### The biaxial strain in the (001) plane required for a chosen volume per atom in MnO2 (Pnnm)

We wish to determine the biaxial strain in the (001) plane for which MnO2 (Pnnm) has a volume per atom of 9.083 Å³, allowing a tolerance of 0.009 Å³. Each trial is a calculation with PBEsol, carried out in VASP. Only the settings 0, +0.5, +1 and +1.5 % may be used for runs. Intermediate values are not accessible.

Starting at 0 %, we obtain 9.029 Å³. Because stretching a crystal usually gives it more volume, a result that is too low tells us on which side of the current setting to look. The next run uses +1 % and yields 9.147 Å³. Drawing a straight line through the two most recent points, we expect the target at roughly +0.46 %. The closest setting we can use is +0.5 %. It gives 9.089 Å³. The result therefore meets the target within the tolerance. In total, three runs were needed.